## Adjusting the pressure to reach a wanted lattice parameter a in ScCu2 (I4/mmm)

Our target is a lattice parameter a of 3.24 Å for ScCu2 (I4/mmm), with a tolerance of 0.01 Å. The quantity to vary is the pressure. Calculations are done with PBEsol in Quantum ESPRESSO. The allowed settings are 0, 2.5, 5 and 10 GPa, and no others.

Step 1: run at 5 GPa. The value is 3.20 Å.

Physics helps here: pressure usually shortens the lattice parameters. The current value is too low. So we move to 2.5 GPa. Its result is 3.22 Å.

A linear estimate from the last two runs gives about 0.0 GPa. The nearest setting we can use is 0 GPa. There the value is 3.25 Å.

That is close enough to 3.24 Å. No further run is needed.

The next table summarizes the runs described so far. They are listed in the order in which they were carried out.

```
pressure (GPa)  a (Å)
5                3.20
2.5              3.22
0                3.25
```